**Selection of a crystal by formation energy from crystals of space group P1 that contain phosphorus**

To identify which of 11 crystals of space group P1 that contain phosphorus reaches a formation energy of -0.169 eV/atom, within 0.020 eV/atom, the candidates are calculated in turn with LDA in CP2K.

The table below lists the mean nearest-neighbour distance of the candidates as known from earlier calculations.

| candidate | mean nearest-neighbour distance (Å) |
|---|---|
| ScAl6Ga3In2P12 | 2.362 |
| Ga4In2Sb3AsP2 | 2.450 |
| AlGa3In2AsP5 | 2.382 |
| Ga2In4As3P3 | 2.440 |
| Ga2In4Sb3AsP2 | 2.502 |
| Al6GaBP8 | 2.225 |
| AlGa2InSb3P | 2.519 |
| Sc2Al6Ga3InP12 | 2.362 |
| Al10GaInP6N6 | 2.051 |
| Al2GaInP4 | 2.362 |
| Ga4In2SbAs3P2 | 2.418 |

The choice is guided by earlier results for crystals of space group P1 that contain phosphorus, in which those with a larger mean nearest-neighbour distance mostly have a higher formation energy.

For Al6GaBP8, taken first, the formation energy is found to be -0.508 eV/atom. As the value is too low, Ga4In2Sb3AsP2 is calculated next, its mean nearest-neighbour distance being larger at 2.450 Å. The result is -0.210 eV/atom. Linear estimation from the last two results gives a mean nearest-neighbour distance of about 2.481 Å. The nearest remaining candidate, Ga2In4Sb3AsP2 (2.502 Å), is calculated and gives -0.168 eV/atom. This crystal is therefore the one sought, and the search is ended.